The question is at which strain along [100] under uniaxial stress the minimum direct gap of Be2SeS (I-42d) reaches 3.648 eV, within 0.005 eV. This can be answered with calculations using HSE06 in VASP 6.6.1. For the structures themselves, a relaxation with r2SCAN was done first, and these calculations start from it. The set of settings is fixed at -0.8, 0, +0.8 and +1.6 %, and runs outside that set are not possible.

I started at 0 %, which gives 3.718 eV.
Since the result is too high and a single run cannot tell the direction, I checked -0.8 % as well. The result there is 3.747 eV.
The linear estimate from the last two runs is about +1.93 %. The nearest setting I can use is +1.6 %, and it gives 3.648 eV.
That counts as a match for the target, and the search is finished after three runs.